This page records a search among 11 crystals of space group Cm for a shear modulus of 58 GPa (tolerance 2 GPa). Each candidate was calculated individually with PBE as implemented in VASP 6.6.1.

Earlier calculations provide the mean nearest-neighbour distance for every candidate, as given in the following table.

| candidate | mean nearest-neighbour distance (Å) |
|---|---|
| MgBeO2 | 1.75 |
| Cd3TeSeS | 2.64 |
| NaZrTiBiO6 | 1.98 |
| AlIn4SbP4 | 2.54 |
| AlGa2P2N | 2.10 |
| Cs2Rb2Se3S3 | 2.74 |
| Zn3CdSeS3 | 2.39 |
| Si10GeSn | 2.38 |
| VMoH | 1.80 |
| SnPb2SeS2 | 2.88 |
| MgZnCd2Te4 | 2.76 |

In earlier results for crystals of space group Cm, crystals with a larger mean nearest-neighbour distance have mostly shown a lower shear modulus. This observation is used to choose among the candidates.

The search begins with SnPb2SeS2, which gives 22 GPa. To raise the result, a candidate with a smaller mean nearest-neighbour distance is needed. Si10GeSn, at 2.38 Å, gives 56 GPa. Since the value is within the tolerance, this crystal is identified as the one sought, and no further candidates need to be examined.